Goal: a density of 15.976 g/cm³ for Ta2N (P-31m), within 0.030 g/cm³, by choice of biaxial strain in the (0001) plane. The runs are done with PBEsol in VASP 6.6.1. The calculations can be set up for the following settings and no others: -1.5, -0.75, 0, +0.75 and +1.5 %.

Starting at 0 % gives 15.855 g/cm³. The value so far is too low. Since stretching a crystal usually lowers its density, the next run uses −1.5 %. It gives 16.113 g/cm³. From the last two runs, a linear estimate gives roughly −0.70 %. The nearest setting is −0.75 %, with a result of 15.980 g/cm³. This meets the target of 15.976 g/cm³ within the tolerance, and the search stops.